We're searching for the biaxial strain in the (001) plane that gives VWO5 (Pmm2) a maximum atomic spin moment of 0.681 μB, plus or minus 0.006 μB, by running PBE in VASP at several settings. The set of possible runs is limited to 0, +1.5, +3 and +4.5 %.

We start at +3 % and get 0.630 μB. That's too low, but one run doesn't tell us which way to go, so we try +1.5 % next. It gives 0.589 μB. If we draw a straight line through the last two runs, it reaches the target at about +4.9 %. The nearest setting we can use is +4.5 %, and that gives 0.683 μB. This result is within the tolerance, which ends the search.

The runs from the steps above are collected in the table below, in order.

| strain (%) | max. spin moment of an atom (μB) |
|---|---|
| 3 | 0.630 |
| 1.5 | 0.589 |
| 4.5 | 0.683 |